Screening crystals of three elements by mean nearest-neighbour distance

The task is to find which of 14 crystals of three elements has a mean nearest-neighbour distance of 2.605 Å, within 0.040 Å. We calculate the mean nearest-neighbour distance for one candidate at a time with r2SCAN+D3(BJ) in the unnamed code. The following table gives the known mean atomic mass for each candidate.

```
candidate  structure  mean atomic mass (u)
Hf4Te5S3          Cm                120.68
Hf2TeS3        P-3m1                 96.79
Zn6Se5S         P31m                 68.27
H8C9S         P2_1/c                  8.23
Hf3VN4         Pm-3m                 80.31
TaMoN2         P-6m2                 76.23
BaTiSe3         P4mm                 84.42
VMoN2          P-6m2                 43.73
ZrSi3S8         P2/m                 36.00
NbMoN2         P-6m2                 54.22
Hf4Te7S         P3m1                136.60
ZrSn3Se8        P2/m                 89.93
Li2SiF6         P321                 17.33
Zr4Te5S3          Cm                 91.59
```

We can use a trend from earlier results here. For crystals of three elements, those with a higher mean atomic mass mostly also have a larger mean nearest-neighbour distance. The search begins with Hf4Te7S. Its mean nearest-neighbour distance is 2.766 Å. We are above the target. The next crystal, Hf4Te5S3, has a lower mean atomic mass (120.68 u) and gives 2.675 Å. A linear estimate from the last two results points to a mean atomic mass of roughly 108.43 u. The closest candidate left is Hf2TeS3, at 96.79 u, which gives 2.599 Å. Hf2TeS3 meets the target with 2.599 Å, after three runs.